# Searching among crystals of two elements for a target product of resistivity and mean free path

Among 12 crystals of two elements, we look for a product of resistivity and mean free path of 52.8 ×10⁻¹⁶ Ω m², allowing a tolerance of 0.4 ×10⁻¹⁶ Ω m². The product of resistivity and mean free path is computed with PBEsol in the unnamed code, one candidate at a time.

The table below lists the volume per atom of the candidates, as obtained in earlier calculations.

```
candidate           volume per atom (Å³)
In3Ag (P-3m1)                     23.006
In2Cu (P4/mmm)                    20.723
MgRu (WC type)                    14.955
Ag2Sn (R-3m)                      19.462
YSe (rock salt)                   23.034
CaGe2 (R-3m)                      23.395
CuAg2 (I4/mmm)                    14.922
NbRu (Cmmm)                       15.463
CaSi2 (fluorite)                  22.980
YPt2 (cubic Laves)                18.254
Ti3Al (Cu3Au type)                16.053
Rh2Ir (Immm)                      13.666
```

Earlier results for crystals of two elements show that those with a larger volume per atom mostly have a larger product of resistivity and mean free path. This tendency guides the choice among the candidates.

We start with CuAg2, which gives 8.3 ×10⁻¹⁶ Ω m². The value falls short of the target, so we turn to a larger volume per atom and calculate CaGe2 (23.395 Å³), which yields 52.7 ×10⁻¹⁶ Ω m². This crystal is therefore the one that was sought, and the search ends after two runs.